One by one, 9 crystals with the wurtzite structure are calculated with HSEsol in VASP, with the goal of finding a band gap of 0.597 eV within 0.100 eV. Structural relaxation had been carried out beforehand with PBE, and these structures were used without change.

The table below lists the mean atomic mass of each candidate, which is already known.

```
candidate	mean atomic mass (u)
GaP	50.3
CuH	32.3
ZnSe	72.2
SiSn	73.4
GaN	41.9
BN	12.4
GaSb	95.7
CdS	72.2
CdSb	117.1
```

Earlier results give a useful pointer here: among crystals with the wurtzite structure, those with a higher mean atomic mass tend, in most cases, to have a smaller band gap.

The search starts with CdS, whose band gap is found to be 2.002 eV. Since the value is too high, we move to a crystal with a higher mean atomic mass, namely CdSb at 117.1 u. Its result is 0.000 eV. Fitting a straight line to the last two results places the target at a mean atomic mass of about 103.7 u. Among those left, GaSb with 95.7 u comes closest, and the calculation returns 0.411 eV. This is too low, so a crystal with a lower mean atomic mass is chosen next: SiSn, with a mean atomic mass of 73.4 u. It gives 0.628 eV. The search thus ends with this crystal, which matches the target of 0.597 eV within the tolerance. In total it took four runs.